Search for the biaxial strain in the (001) plane that sets the volume per atom of TiMoN (I-4m2)

We determine, with r2SCAN calculations in VASP 6.6.1, the biaxial strain in the (001) plane that brings the volume per atom of TiMoN (I-4m2) to 11.942 Å³ within 0.020 Å³. Calculations are available only at -1.6, -0.8, 0, +0.8 and +1.6 %.

A first calculation at +1.6 % gives 12.121 Å³.

Given that stretching a crystal usually gives it more volume and that the present value is too high, the next run uses +0.8 %. Its result is 12.020 Å³.

From a linear estimate through the last two points, the target lies at about +0.18 %. The run at the nearest available setting, 0 %, gives 11.929 Å³.

The target value 11.942 Å³ is reached within the tolerance, which ends the search.